## Screening films that contain lithium for a target ionisation energy

Which of these 12 films that contain lithium has an ionisation energy of 5.643 eV, within 0.100 eV? The ionisation energy is calculated with r2SCAN in GPAW 26.7.0, one candidate at a time.

The band gap of each candidate comes from earlier calculations and is collected in the following table.

```
candidate        crystal structure    film  band gap (eV)
Li2InSbSe4(100)              I-4m2   5.6 Å           0.94
CsLiS(11-20)              P6_3/mmc   6.4 Å           2.35
Li3ICl2(110)                I4/mmm   8.2 Å           5.62
LiAgCl2(10-10)                R-3m   7.5 Å           2.74
Li2S(110)             antifluorite  16.1 Å           4.01
LiBr(001)                rock salt  16.5 Å           5.74
LiI(110)                 rock salt   6.4 Å           3.84
Li2HCl(11-20)                 R-3m  15.0 Å           4.30
LiMgAs(110)           half-Heusler   6.6 Å           1.62
Ba2Li2CS(11-20)              P-6m2   6.2 Å           0.36
LiInSe2(010)                Pna2_1   8.4 Å           2.33
LiH(001)                 rock salt  22.1 Å           2.95
```

As a guide, earlier results show that films that contain lithium with a larger band gap mostly have a higher ionisation energy. Starting with Li3ICl2(110), the calculation gives 6.776 eV. That is too high, so the next candidate has a smaller band gap: Li2HCl(11-20), with 4.30 eV. It gives 5.767 eV. A linear estimate from the last two results points to a band gap of about 4.14 eV. Li2S(110), at 4.01 eV, is the nearest of those left, and its result is 5.638 eV. That matches 5.643 eV within the tolerance, so this crystal is the one sought, found after three runs.